We look for the pressure at which AlGa2InSb4 (Pmm2) has a density of 5.66 g/cm³. A deviation of up to 0.03 g/cm³ is accepted. Each run is a PBEsol calculation with the unnamed plane-wave code. Only the settings 0, 2, 4 and 6 GPa are available for runs.

Run 1 is at 0 GPa and gives 5.29 g/cm³.

The last result is too low. The relevant physics is that pressure raises the density. 4 GPa lies on the side this suggests. Its result is 5.67 g/cm³.

The result falls within the tolerance. The search is done, with two runs in total.